The aim is to find the strain along [0001] under uniaxial stress at which AuSn (NiAs type) has a mean nearest-neighbour distance of 2.8570 Å, within 0.0010 Å. The runs were made with HSE06 in the unnamed code. Only the settings -1, -0.5, 0, +0.5 and +1 % are available for runs.

The search starts at 0 %, with a result of 2.8417 Å.

It is known that stretching a crystal usually moves its atoms apart. As the value obtained so far is too low, the search moves to +1 %, and the result there is 2.8563 Å.

The target, 2.8570 Å, is reached within the tolerance, so the search ends.